Search over 10 crystals that contain strontium for a band gap of 3.9 eV, to within 0.2 eV. Calculations: HSE06 in VASP 6.6.1, one crystal at a time.

From previous calculations, the mean nearest-neighbour distance of each candidate is as follows.

\begin{tabular}{lr}
\hline
candidate & mean nearest-neighbour distance (Å) \\
\hline
SrCa2SbN (P4/mmm) & 2.6736 \\
SrPb3 (Cu3Au type) & 3.5341 \\
SrSiAs2 (I-42d) & 2.5430 \\
Sr3CdO4 (Pm-3m) & 2.5296 \\
SrSnSe3 (cubic perovskite) & 2.8481 \\
SrCN2 (R-3m) & 1.5799 \\
SrCa2Te3 (Immm) & 3.2036 \\
BaSrPb4 (P2/m) & 3.1905 \\
Sr4Cu4Se2SOF4 (I4mm) & 2.3861 \\
Sr2TeS (R-3m) & 3.1353 \\
\hline
\end{tabular}

Within crystals that contain strontium, earlier results suggest that a larger mean nearest-neighbour distance mostly means a smaller band gap. Candidates picked with that in mind. Run 1: SrPb3, with a band gap of 0.0 eV. Result below target. Next candidate Sr4Cu4Se2SOF4, whose mean nearest-neighbour distance of 2.3861 Å is smaller. It gives 2.0 eV. Going to a smaller mean nearest-neighbour distance because the value is too low: SrCN2, mean nearest-neighbour distance 1.5799 Å, result 4.4 eV. No crystal found. From what has been calculated, and from the rule the search followed, a suitable crystal ought to have a mean nearest-neighbour distance somewhere between 1.5799 Å and 2.3861 Å. None of the candidates not yet tried sits in that interval. The nearest value obtained was that of SrCN2, 4.4 eV.